### Screening crystals that contain niobium for a given maximum zone-centre phonon frequency without LO shift

We search 14 crystals that contain niobium for a maximum zone-centre phonon frequency without LO shift of 669 cm⁻¹, within 20 cm⁻¹. Each candidate is calculated in turn with r2SCAN in the unnamed code.

The following table lists the volume per atom of the candidates. All values come from earlier calculations.

| candidate | structure | volume per atom (Å³) |
|---|---|---|
| NbSbO4 | Cmmm | 13.395 |
| ZrTi2NbN4 | P4mm | 10.527 |
| NbRuN2 | P-3m1 | 10.551 |
| NbAlO4 | C2/m | 11.756 |
| Nb2SiC | P-6m2 | 13.898 |
| TaNb2 | cubic Laves | 18.499 |
| TiNbMo | I4mm | 16.710 |
| Ti3NbN4 | Cmmm | 9.809 |
| NbAl5 | P6_322 | 16.023 |
| Na3NbSe4 | I-43m | 25.937 |
| Sr2ScNbO6 | Fm-3m | 13.254 |
| TiNbCu2 | Pmmm | 14.376 |
| Nb2W2C3 | I4/mmm | 11.979 |
| Ba2ZrNbO6 | Fm-3m | 14.311 |

Earlier work on crystals that contain niobium shows a trend. A larger volume per atom mostly comes with a lower maximum zone-centre phonon frequency without LO shift. The next candidate is chosen with this in mind.

We start with Sr2ScNbO6. The calculated maximum zone-centre phonon frequency without LO shift is 860 cm⁻¹. This is too high. So a crystal with a larger volume per atom is next: NbAl5, with a volume per atom of 16.023 Å³. It gives 378 cm⁻¹. From the last two results, a linear estimate gives a volume per atom of about 14.351 Å³. Among the remaining crystals, TiNbCu2 is nearest, at 14.376 Å³. The calculation gives 271 cm⁻¹. For TiNbCu2, the value moved away from the target, contrary to the rule of thumb. The volume per atom alone does not decide the result. We continue. Since the result is too low, NbSbO4 comes next. Its volume per atom of 13.395 Å³ is smaller. The calculation gives 674 cm⁻¹. This crystal meets the target of 669 cm⁻¹. No more candidates need testing.